Task: among 12 sheets that contain sulfur, find one with an electron affinity of 5.515 eV, within 0.070 eV. Each candidate is calculated separately with rev-vdW-DF2 in VASP. The table below lists the band gap of every candidate, taken from earlier calculations.

```json
[
  {"candidate": "MnPtS4", "form": "single layer", "band gap (eV)": 0.504},
  {"candidate": "Sn2SbS2I3", "form": "single layer", "band gap (eV)": 1.141},
  {"candidate": "GaSBr", "form": "single layer", "band gap (eV)": 1.391},
  {"candidate": "Ge4SeS3", "form": "single layer", "band gap (eV)": 1.138},
  {"candidate": "GaInS3", "form": "single layer", "band gap (eV)": 1.970},
  {"candidate": "Bi2S3", "form": "2 layers", "band gap (eV)": 0.734},
  {"candidate": "ZrS3", "form": "2 layers", "band gap (eV)": 1.064},
  {"candidate": "HfS2", "form": "3 layers", "band gap (eV)": 1.097},
  {"candidate": "W2Se3S", "form": "single layer", "band gap (eV)": 1.633},
  {"candidate": "GeSnS3", "form": "single layer", "band gap (eV)": 1.818},
  {"candidate": "ZrHfSn2S8", "form": "2 layers", "band gap (eV)": 1.186},
  {"candidate": "BiSbS2I2", "form": "2 layers", "band gap (eV)": 1.506}
]
```

To pick the next candidate, we use a trend seen in earlier results for sheets that contain sulfur: a larger band gap mostly comes with a smaller electron affinity.

Starting with Ge4SeS3, the result is 3.628 eV. The result is too low, so the search moves to a smaller band gap. For MnPtS4, with 0.504 eV, the value is 5.777 eV. Drawing a straight line through the last two results gives a band gap of about 0.581 eV. The closest remaining candidate is Bi2S3, at 0.734 eV, which gives 5.540 eV. That is within the tolerance, so this crystal is the answer, found after three runs.